The aim here is to find the uniaxial strain along z at which the shortest interatomic distance of AlRu (CsCl type) reaches 2.579 Å, to within 0.001 Å. This was done with calculations using r2SCAN in the unnamed plane-wave code. Because the available runs cover just -3, -2.5, -2, -1.5, -1, -0.5 and 0 %, the question can only be answered to the resolution of these settings.

Starting at 0 % gives a value of 2.583 Å. It is known that stretching a crystal usually moves its atoms apart. As the result up to this point was too high, this pointed towards −0.5 %, which gave 2.579 Å. Since this is within the tolerance, the search stopped at this point, having taken two runs.